Here we search for one setting. What biaxial strain in the (0001) plane brings the volume per atom of AlGaSbAs (P3m1) to 27.349 Å³? We accept any result within 0.070 Å³. The runs use VASP 6.6.1 with PBE. Runs are possible at -1.6, -0.8, 0, +0.8 and +1.6 %, and at no other setting.

First try: 0 %. This gives 26.677 Å³.

Physics tells us that stretching a crystal usually gives it more volume. The value is too low, so we step to +1.6 %. The result is 27.368 Å³. This is close enough to the target of 27.349 Å³. We stop here.